## Tuning the uniaxial stress of SrZrO3 (Pnma) by changing the strain along [010] under uniaxial stress

For SrZrO3 (Pnma), we looked for the strain along [010] under uniaxial stress at which the uniaxial stress was 2.787 GPa, give or take 0.400 GPa. We ran rigid-ion Morse in LAMMPS at one setting after another. We restricted ourselves to -1.5, -0.75, +0.75 and +1.5 %, because no calculations could be carried out at any other setting.

We began with a run at −1.5 %, which gave −4.449 GPa. We were too low at this stage. Since more stretching needs more tensile stress, we moved to +0.75 %, on the side that should correct this. That run gave 2.049 GPa. The direction was right and the step too small. A run further on, at +1.5 %, gave 3.895 GPa. The results for +0.75 % and +1.5 % lay on either side of the target of 2.787 GPa, but each was outside the tolerance. Because +0.75 % and +1.5 % were adjacent settings, the search stopped here. The nearest result came from +0.75 %, at 2.049 GPa. Interpolating linearly, we found that the target would be met at about +1.05 %.